### The electron affinity of films with (11-20) faces and a search for a target value

Here the question is which of 13 films with (11-20) faces has an electron affinity of 2.5 eV, within 0.1 eV. To answer it, I calculate the electron affinity with PBEsol in GPAW 26.7.0, one crystal at a time. The crystal structures used here had already been relaxed with r2SCAN.

For each candidate, the band gap is known from earlier calculations and is given here.

```
candidate	crystal structure	film	band gap (eV)
GePb2C(11-20)	R3m	4.0 Å	0.47
AlSb(11-20)	wurtzite	8.7 Å	1.29
LaCuO2(11-20)	R-3m	9.6 Å	1.89
NaTaN2(11-20)	R-3m	6.2 Å	1.48
GaInAs2(11-20)	P3m1	4.1 Å	1.75
GeSnSeS(11-20)	R3m	4.0 Å	1.13
KBiS2(11-20)	R-3m	8.3 Å	2.00
Sc2BiP(11-20)	P6_3/mmc	3.8 Å	0.60
ZnCdO2(11-20)	P3m1	10.1 Å	0.62
GaInSbP(11-20)	P3m1	6.3 Å	0.32
HgGeS(11-20)	P3m1	10.7 Å	1.02
Cd2TeSe(11-20)	P3m1	8.9 Å	1.53
In2SbAs(11-20)	R3m	8.9 Å	0.79
```

For films with (11-20) faces, earlier results suggest that the electron affinity is mostly smaller where the band gap is larger. I let this guide the search. First I calculate GePb2C(11-20), which gives 3.9 eV. The result lies above the target. Next I take AlSb(11-20), with a larger band gap of 1.29 eV, and obtain 3.8 eV. Since the value is too high, I choose a crystal with a larger band gap, namely KBiS2(11-20) at 2.00 eV. Its result is 2.4 eV. So this is the crystal the search was after, and I stop here.